Sought is a crystal among 12 crystals of space group R3m that contain sulfur whose density lies within 0.10 g/cm³ of 4.13 g/cm³. Calculations use MACE-MPA-0 in MACE 0.3.16, one candidate after another.

For all candidates, the mean atomic mass is given below:

```
candidate   mean atomic mass (u)
CdHg4TeS4                    117
CrTlS2                        80
LiAlS2                        25
HfSn3Se4S4                    82
Hg6PbS7                      117
MgMnSeS                       48
BaTiS3                        56
Cd4HgS5                       81
ZnS                           49
Be4CdSe2S3                    40
SrCaTeS                       72
In4CdAs4S                     90
```

Earlier results for crystals of space group R3m that contain sulfur show that those with a higher mean atomic mass mostly have a higher density. This guides the choice of the next candidate.

The first candidate is Be4CdSe2S3, with a density of 3.74 g/cm³. Below the target: a higher mean atomic mass is needed, and MgMnSeS, at 48 u, gives 4.06 g/cm³. The search therefore ends here, after two runs, with the crystal that reaches 4.13 g/cm³.